## Finding the share of Se replaced by Te that gives GaInSe2 (I4/mcm) the wanted lattice parameter c

Here the target is a lattice parameter c of 6.70 Å for GaInSe2 (I4/mcm), within 0.02 Å, and the quantity we vary is the share of Se replaced by Te. Calculations are done with PET-OMAD-S in UPET 0.3.1. Keep in mind that calculations are available only at 0, 25, 50, 75 and 100 %, so the answer has to be one of these settings.

The calculation at 75 % comes out at 6.58 Å. Too low. To learn which direction helps, we make a second run at 100 % and obtain 6.69 Å. The result lies within the tolerance, and we are done.